The task is to tune the pressure for CdPbS2 (P3m1) until its band gap is 1.75 eV, give or take 0.01 eV. Each run is an HSE06@PBE calculation in GPAW 26.7.0. The atomic positions and cells were first relaxed with r2SCAN. The setting is limited to a fixed set. It can take 0, 0.5, 1 and 2 GPa, and nothing in between.

We start at 0 GPa. The result is 1.83 eV. The first run used the setting at one end of the range, and its value came out too high. Only settings on one side remain, so 1 GPa is next. It gives 1.75 eV. This meets the target of 1.75 eV. The search took two runs.